Search for the strain along [001] under uniaxial stress that gives GeSn5N8 (F-43m) the wanted mean nearest-neighbour distance

Here the question is at what strain along [001] under uniaxial stress the mean nearest-neighbour distance of GeSn5N8 (F-43m) comes to 2.042 Å within 0.001 Å, and it is answered by r2SCAN calculations run in VASP. Runs are restricted to -3, -1.5, 0, +1.5 and +3 %.

The first run, at 0 %, gives 2.056 Å. Because stretching a crystal usually moves its atoms apart, a result that is too high points to -1.5 % as the next setting. That run gives 2.048 Å. The linear estimate based on the last two runs is about -2.6 %. Running at the nearest available setting, -3 %, yields 2.042 Å. The result meets the target of 2.042 Å within the tolerance, which ends the search.